Here we look for the pressure at which the density of Sr2AlBiO6 (Fm-3m) equals 6.67 g/cm³, within 0.02 g/cm³, based on MACE-MPA-0 calculations in MACE 0.3.16. Runs are available only at the following settings: 0, 3, 6 and 9 GPa.

The search starts at 3 GPa, which gives 6.54 g/cm³. The value so far is too low. Since pressure raises the density, the next setting to try is 9 GPa, and it gives 6.80 g/cm³. The last two runs, joined by a straight line, give an estimate of about 6.0 GPa. The next run therefore goes to 6 GPa, the nearest available setting, giving 6.67 g/cm³. The run at 6 GPa, with 6.67 g/cm³, meets the target. The search needed three runs.